# Finding the pressure at which Ni3Sn (Fm-3m) reaches a target mean nearest-neighbour distance

At which pressure does the mean nearest-neighbour distance of Ni3Sn (Fm-3m) reach 2.510 Å, within 0.003 Å? Calculations with r2SCAN in VASP should answer this. Calculations can be done at 0, 4, 8 and 16 GPa and at no other setting.

Run one is at 0 GPa and yields 2.541 Å. So far the result is too high. We know that pressure usually brings the atoms closer together. That points to 4 GPa, which gives 2.524 Å.

Drawing a straight line through the last two results gives roughly 7.3 GPa. The nearest setting we can use is 8 GPa, and it gives 2.508 Å. Close enough to the target of 2.510 Å. The search ends after three runs.